Which biaxial strain in the (001) plane gives GaP (zinc blende) the wanted in-plane stress

The in-plane stress of GaP (zinc blende) was to be brought to -1.76 GPa, within 0.30 GPa, by choosing the biaxial strain in the (001) plane. Each run used AM05 in VASP. Runs were possible only at -2.4, -1.2, +1.2 and +2.4 %.

At +2.4 %, the first run gave 3.14 GPa. The last value came out too high. As more stretching needs more tensile stress, the appropriate side was clear, and -1.2 % produced -1.77 GPa. That met the target of -1.76 GPa within the tolerance, which closed the search.